### Finding a suitable density among crystals of four elements

The task is to find which of 11 crystals of four elements has a density of 5.6 g/cm³, within 0.1 g/cm³. We shall calculate the density with r2SCAN+D4 in the unnamed code, taking one candidate after another. The following table gives the mean atomic mass of each candidate. These values are already known.

```
candidate    structure  mean atomic mass (u)
LiH3CO3         Pna2_1                   8.7
Al2InAsP2           Cm                  50.9
MgZn4CdSe6        P3m1                  72.7
MgCdHg3S5         Imm2                  89.9
AlGaTeS2            Cc                  57.7
Zn2GaNO2        Cmc2_1                  41.1
InAg2BS4           I-4                  58.7
Ga2In2Se3S        P3m1                  79.8
RbLiBrCl           R3m                  51.9
Al5Ga3As4P4         Cm                  48.0
Li3Al2GaO6        C2/m                  20.0
```

Earlier results for crystals of four elements show that those with a higher mean atomic mass mostly have a higher density. We use this to guide our choice. The search starts with AlGaTeS2, for which we obtain 3.8 g/cm³. Too low. Following the rule of thumb, we move to a higher mean atomic mass and try MgCdHg3S5 (89.9 u), which gives 6.0 g/cm³. A straight line through the last two results puts the target at a mean atomic mass of about 84.0 u. Of the crystals left, Ga2In2Se3S comes nearest, with 79.8 u, and it gives 5.0 g/cm³. Here the search finishes, and it has not turned up the crystal we wanted. Based on our results and on the rule used to choose candidates, a mean atomic mass between 79.8 u and 89.9 u would be expected, but none of the candidates still untried has one. Of everything we computed, MgCdHg3S5's value of 6.0 g/cm³ was the closest.